We seek a crystal among 14 crystals of space group I4/m with a shear modulus of 57.80 GPa, within 5.00 GPa. The shear modulus is computed for one candidate at a time. The calculations use PET-OMat-S in UPET.

From earlier calculations we have the following formation energies.

| candidate | formation energy (eV/atom) |
|---|---|
| YSc4N5 | -1.8938 |
| Ag4TeS5 | 0.0268 |
| AlNi4 | -0.3236 |
| Hf5S4 | -1.1100 |
| Sr2CdMoS6 | -0.9704 |
| Au4W | 0.3919 |
| CoCu4 | 0.1298 |
| Pt4Mo | -0.2969 |
| Hf5CN4 | -1.6813 |
| V5CN4 | -0.9396 |
| HfTi4N5 | -1.7782 |
| Co4Rh | 0.0414 |
| Zr4HfN5 | -1.8181 |
| Ag4TeSe5 | -0.0435 |

Earlier results for crystals of space group I4/m show a pattern. Those with a higher formation energy mostly have a lower shear modulus. This guides the choice.

The first candidate is Pt4Mo. Its shear modulus comes out as 100.21 GPa. This is too high. So a crystal with a higher formation energy comes next. That is Au4W, with a formation energy of 0.3919 eV/atom. It gives 17.53 GPa. The linear estimate from the last two results is a formation energy of about 0.0564 eV/atom. The closest remaining candidate is Co4Rh, with 0.0414 eV/atom. Its result is 83.01 GPa. A linear estimate asks for a formation energy of about 0.1763 eV/atom. Of the remaining crystals, CoCu4 is nearest, with 0.1298 eV/atom. This gives 56.70 GPa. That is the crystal we wanted. The search took four runs.